For Ga4TeSe3 (P3m1), I searched for the biaxial strain in the (0001) plane that gives a mean nearest-neighbour distance of 2.4968 Å, within 0.0008 Å. The runs used PET-OMat-S+D3(BJ) in UPET 0.3.1. I can only run it at 0, +0.8, +1.6 and +2.4 %.

I started at 0 %. That gives 2.4908 Å. The current value is too low. The relevant fact here is that stretching a crystal usually moves its atoms apart. Following it, the next setting is +0.8 %. That run gives 2.4964 Å. That is within the tolerance, so the search stops here.